# NiSi2 (fluorite): determination of the shear strain between [110] and [001] that yields a specified minimum optical phonon frequency

Calculations with HSE06 in the unnamed plane-wave code were used to establish at which shear strain between [110] and [001] the minimum optical phonon frequency of NiSi2 (fluorite) comes to 301.0 cm⁻¹, with a tolerance of 2.0 cm⁻¹. The runs are restricted to the settings 0, +2.25, +4.5 and +6.75 %.

At 0 %, the first calculation yielded 312.1 cm⁻¹.

A value that was too high was obtained with the first run, which used an extreme setting. Settings on one side only are left to be tried. +4.5 % was run next and yielded 290.9 cm⁻¹.

From a straight line through the last two points, the target is expected at approximately +2.4 %, so the nearest available setting, +2.25 %, was used next, giving 301.8 cm⁻¹.

The target is thus reached at +2.25 %, with 301.8 cm⁻¹, after three runs.